The question is at which share of K replaced by Rb the lattice parameter c of K3Cr2AgO8 (P-3m1) reaches 7.95 Å, within 0.02 Å. I answered it with MACE-MPA-0 calculations in MACE 0.3.16. At the moment the only settings I can compute are 0, 33.3, 66.7 and 100 %.

The first run, at 100 %, gives 8.02 Å. Since the first run already used a setting at the end of the range, there was nowhere to go but back. Its value had been too high. I moved to 33.3 %. That run gives 7.78 Å. The linear estimate from the last two runs is about 81 %. I used 66.7 %, the closest setting, and got 7.95 Å. This is close enough to 7.95 Å. The search ends after three runs.

I have put every run in the table below, in order.

| share replaced (%) | c (Å) |
|---|---|
| 100 | 8.02 |
| 33.3 | 7.78 |
| 66.7 | 7.95 |